Which pressure brings the minimum direct gap of RbPbI2Br (Pmmm) to 1.70 eV, within 0.03 eV? LDA calculations in FLEUR are made at several settings to find out. The available settings are limited to 0, 2, 4 and 8 GPa.

Starting at 2 GPa gives a value of 1.93 eV. The value is above the target. To find the direction, a second run is made at 8 GPa, giving 1.32 eV. By a straight line through the two latest values, the target lies at about 4.3 GPa. At 4 GPa, the nearest setting, the result is 1.69 eV. This lies within the tolerance of the target, so the search ends.